## Finding the strain along [001] under uniaxial stress that gives HfGa2Co2 (I4/mmm) a chosen mean nearest-neighbour distance

This section looks for the strain along [001] under uniaxial stress at which HfGa2Co2 (I4/mmm) has a mean nearest-neighbour distance of 2.4451 Å. A deviation of 0.0005 Å is allowed. The calculations use SevenNet-l3i5 in SevenNet. Results can be computed for -1, 0, +1 and +2 %, but not for any other setting.

The first calculation is at 0 %. The result is 2.4464 Å.

So far the result is too high. Since stretching a crystal usually moves its atoms apart, the next setting should be −1 %. The run with −1 % gives 2.4440 Å.

Between −1 % and 0 % there is no further setting. The target of 2.4451 Å lies between their two results. Still, both are outside the tolerance. Of the two, −1 % comes closest with 2.4440 Å. A linear estimate gives about −0.5 % for the target.